## Which biaxial strain in the (110) plane gives CdCu2SiTe4 (I-42m) the wanted mean nearest-neighbour distance

The goal is the biaxial strain in the (110) plane that brings the mean nearest-neighbour distance of CdCu2SiTe4 (I-42m) to 2.599 Å, with a tolerance of 0.002 Å. The runs use PBEsol in VASP. Our setup supports runs at -2.4, -1.2, 0, +1.2 and +2.4 % only.

We start at 0 % and obtain 2.580 Å.
Because stretching a crystal usually moves its atoms apart, a result that is too low points to +2.4 % as the next setting. That run gives 2.600 Å.
This value falls within the tolerance, and the search concludes.
An interpolation between the runs places a value of exactly 2.599 Å near +2.28 %.